Screening crystals that contain iodine for a chosen effective hole mass

Out of 8 crystals that contain iodine, which one has an effective hole mass of 0.96 mₑ within 0.06 mₑ? Candidates are calculated one at a time with r2SCAN in VASP to answer this. The crystal structures were relaxed beforehand with rev-vdW-DF2. The table below lists the band gap for each candidate, taken from earlier calculations.

| candidate | structure | band gap (eV) |
|---|---|---|
| Ba3SnI8 | P3m1 | 1.857 |
| HgSbI2N | Amm2 | 1.535 |
| HgAsI2N | Amm2 | 1.360 |
| Ca3SnI8 | P3m1 | 2.406 |
| MgPbI4 | R-3m | 1.795 |
| Cd2PI | P3m1 | 0.427 |
| Ge3SnI8 | P3m1 | 1.856 |
| NiI2 | R-3m | 0.902 |

The choice of candidates is guided by earlier results for crystals that contain iodine, in which a larger band gap has mostly gone together with a larger effective hole mass.

The first candidate is Ba3SnI8, and its effective hole mass comes out at 1.93 mₑ. The result is too high, so a crystal whose band gap is smaller comes next. That is HgAsI2N (1.360 eV), which gives 0.77 mₑ. A linear estimate from the last two results points to a band gap of roughly 1.441 eV. The nearest remaining crystal is HgSbI2N (1.535 eV), and its result is 0.85 mₑ. Drawing a straight line through the two most recent results suggests a band gap near 1.776 eV, so the next candidate is MgPbI4, with 1.795 eV, which yields 0.95 mₑ. Since this meets the target value 0.96 mₑ, the search is finished.